We sought the shear strain between [100] and [010] at which the mean nearest-neighbour distance of Al8Co3Cu3Rh2 (Pmm2) reaches 2.4865 Å, within 0.0020 Å, using PBEsol calculations in VASP. Runs are available at 0, +1.12, +2.25 and +3.38 % and at no other settings.

The initial setting of +1.12 % results in 2.4829 Å. Since the first value is below the target and its dependence on the setting is not yet known, a second run at +3.38 % was made. The result is 2.4641 Å. This moves away from the target. Going in the opposite direction to 0 % yields 2.4922 Å. No available setting meets the tolerance. The target, 2.4865 Å, lies between the results for the neighbouring settings 0 % and +1.12 %, of which +1.12 % comes closer, at 2.4829 Å. Interpolating linearly between them places the target at approximately +0.7 %.

A full record of the runs, in the order in which they were made, is given below.

| strain (%) | mean nearest-neighbour distance (Å) |
|---|---|
| 1.12 | 2.4829 |
| 3.38 | 2.4641 |
| 0 | 2.4922 |